# Finding the biaxial strain in the (110) plane that gives InSb (zinc blende) a chosen density

Calculations with r2SCAN+D3(BJ) in VASP 6.6.1 locate the biaxial strain in the (110) plane at which the density of InSb (zinc blende) comes to 5.75 g/cm³, accepting a deviation of 0.01 g/cm³. We compute this quantity only at -1, 0, +1 and +2 %.

The search begins at 0 %, which yields 5.67 g/cm³. So far the value is too low. The known trend that stretching a crystal usually lowers its density points toward −1 %, and the run there produces 5.74 g/cm³. With this value inside the tolerance around the target of 5.75 g/cm³, the search concludes.